# Searching crystals that contain sulfur for a wanted Debye temperature

This search asks which of 12 crystals that contain sulfur reaches a Debye temperature of 249 K, within 10 K. We use MACE-MPA-0 in MACE 0.3.16 and calculate one candidate at a time.

For each candidate we already know the mean atomic mass, as the following table shows.

| candidate | structure | mean atomic mass (u) |
|---|---|---|
| MnAg2SnS4 | I-42m | 64.70 |
| ZrMoS2 | Pmm2 | 62.82 |
| Zn2Cd2HgS5 | R3m | 71.65 |
| NaCu3SO | R3m | 43.61 |
| ZnHgSeS | Pmm2 | 94.25 |
| LaNdS2 | P4/mmm | 86.82 |
| Si3GeC2S2O2 | P1 | 27.70 |
| Zn4Cd2TeSe2S3 | Cm | 72.34 |
| Zn2SO | P4/mmm | 44.70 |
| Cu2HgSnSe3S | Cm | 89.42 |
| ZnNiS4 | P2_1/c | 42.05 |
| Cd4Te2SeS | Pmm2 | 101.98 |

Among crystals that contain sulfur, earlier results show that the Debye temperature is mostly lower when the mean atomic mass is higher. This guided which candidate we tried.

The first candidate is Zn2SO, and its Debye temperature comes out as 417 K. This is too high, so we next take a crystal with a higher mean atomic mass: LaNdS2, whose mean atomic mass is 86.82 u. It gives 296 K. We need to bring the value down, so the next crystal should have a higher mean atomic mass. We pick ZnHgSeS (94.25 u) and get 195 K. Drawing a straight line through the last two results, we expect the target near a mean atomic mass of 90.28 u. The closest remaining candidate is Cu2HgSnSe3S (89.42 u), which yields 198 K. After four runs, the search ends without a match. The results so far and the rule that guided the search indicate that the crystal we want should have a mean atomic mass between 86.82 u and 89.42 u. None of the candidates left untried falls in that range, however. The closest result came from LaNdS2, at 296 K.